I ask at which biaxial strain in the (110) plane the mean nearest-neighbour distance of NiSb3 (Im-3) reaches 2.5662 Å, within 0.0010 Å, and answer this with MACE-MPA-0 calculations in MACE 0.3.16. Only the settings -1.5, -1, -0.5 and 0 % could be computed, so the answer has to be chosen from among them.

At 0 %, the first calculation yields 2.5894 Å. At this point my result was too high. It is known that stretching a crystal usually moves its atoms apart, so the next setting I chose was −1 %, and it yielded 2.5733 Å.

The last two runs, joined by a straight line, put the target at roughly −1.44 %. At −1.5 %, the nearest available setting, I find 2.5656 Å. The result agrees with 2.5662 Å within the tolerance, which concluded the search. In total I made three runs.